For Na2TaNbO6 (R-3), the strain along [0001] under uniaxial stress giving a volume per atom of 12.060 Å³ within 0.009 Å³ is located with PBE calculations in VASP 6.6.1. The settings available for runs are limited to -3, -2, -1 and 0 %.

A first run is made at −1 %, giving 12.123 Å³. It is known that stretching a crystal usually gives it more volume. With the current value too high, −3 % was therefore chosen next, and 12.002 Å³ was obtained. From a straight line through the last two results, the target is expected at about −2.0 %. The run at −2 %, the nearest possible, gives 12.063 Å³. This result lies within the tolerance of the target value, so no further runs were made.